**Adjusting biaxial strain in the (0001) plane to reach a chosen mean nearest-neighbour distance in HfAl2 (P6_3/mmc)**

The question is at which biaxial strain in the (0001) plane the mean nearest-neighbour distance of HfAl2 (P6_3/mmc) comes to 2.7230 Å, within 0.0030 Å. The runs use PBE in GPAW 26.7.0. The choice of setting is limited to -1.6, -0.8, 0, +0.8 and +1.6 %.

The first run, at 0 %, gives 2.7566 Å.
The value is too high. We know that stretching a crystal usually moves its atoms apart. So we move to −0.8 %. The result is 2.7407 Å.
A straight line through the last two runs reaches the target at about −1.69 %. The nearest available setting is −1.6 %. It gives 2.7247 Å.
This lies within the tolerance. The search is complete after three runs.